The task is to find the biaxial strain in the (0001) plane at which SrMgSe2 (R-3m) has a band gap of 2.344 eV. A deviation of 0.020 eV is allowed. Each run is a calculation with PBE, done in GPAW. Only the following settings can be computed: -1.5, -0.75, 0, +0.75 and +1.5 %.

Start with 0 %. The calculation returns 2.180 eV. This is too low. One run does not show which way to go. So a second run is made at +1.5 %. It gives 1.994 eV. Fit a straight line to the last two points. The target falls at about −1.32 %. So the next run is at −1.5 %. It gives 2.346 eV. The target of 2.344 eV is reached within the tolerance. The search ends after three runs.